We look for the pressure at which the volume per atom of Mg3H4Se5 (P-3m1) reaches 17.851 Å³ within 0.100 Å³, and answer this with LDA calculations in CP2K. The available settings are 0, 2, 4 and 6 GPa, and no others.

At 2 GPa, the first run yields 16.805 Å³.

So far the result is too low, and pressure lowers the volume per atom. The search therefore continues with 0 GPa and obtains 17.838 Å³.

This is close enough to the target of 17.851 Å³, which ends the search after two runs.